Target: a density of 5.459 g/cm³ for Sc2Ge2Te5 (P-3m1), within 0.020 g/cm³. The biaxial strain in the (0001) plane is varied in rVV10 runs with the unnamed code. Runs are possible only at -2.4, -1.2, 0, +1.2 and +2.4 %.

A first run at -1.2 % yields 5.497 g/cm³. The current result is too high. This points to 0 %, because stretching a crystal usually lowers its density, and the run at 0 % gives 5.413 g/cm³. The results for -1.2 % and 0 % lie on either side of the target 5.459 g/cm³, but neither is within tolerance. The closest is -1.2 % at 5.497 g/cm³. A straight line between the two results reaches the target at about -0.7 %.